For MgZnO2 (C2/m), we want to find the biaxial strain in the (001) plane at which the band gap comes to 2.013 eV, within 0.020 eV. We answer this with calculations using PBEsol in VASP 6.6.1. It helps to know from the start that runs are possible only at -1.5, 0, +1.5 and +3 % and at no setting in between.

The first run, at 0 %, gives 2.151 eV.

The result is higher than we want, but one run cannot tell us the direction to take. We therefore make a second run at −1.5 %, which gives 2.200 eV.

The last two runs define a straight line, and that line reaches the target near +4.2 %. The closest setting on offer is +3 %. It gives 1.860 eV.

If we draw a straight line through the last two results, it meets the target at roughly +1.0 %. We take the closest available setting, +1.5 %, and get 2.016 eV.

That result lies within the tolerance, and we can stop here. The search took four runs.

It helps to see all the runs side by side, so they are summarized below in the order in which they were done.

```
strain (%)  band gap (eV)
0                   2.151
−1.5                2.200
3                   1.860
1.5                 2.016
```